We look for the biaxial strain in the (0001) plane that gives Ga3In2As5 (R3m) a density of 5.094 g/cm³, to within 0.020 g/cm³, using PBE in VASP. We can run the calculations only at -2, -1, 0, +1 and +2 %.

The run at −2 % gives 5.333 g/cm³. So far the value is too high, and stretching a crystal usually lowers its density. This points to −1 % as the next setting. It gives 5.253 g/cm³. Drawing a straight line through the last two points puts the target near +1.0 %. At +1 %, the nearest option, we obtain 5.096 g/cm³. That is within the tolerance. The search takes three runs in total.

Below, every run from this note appears in the order of execution.

```json
[
  {"strain (%)": -2, "density (g/cm³)": 5.333},
  {"strain (%)": -1, "density (g/cm³)": 5.253},
  {"strain (%)": 1, "density (g/cm³)": 5.096}
]
```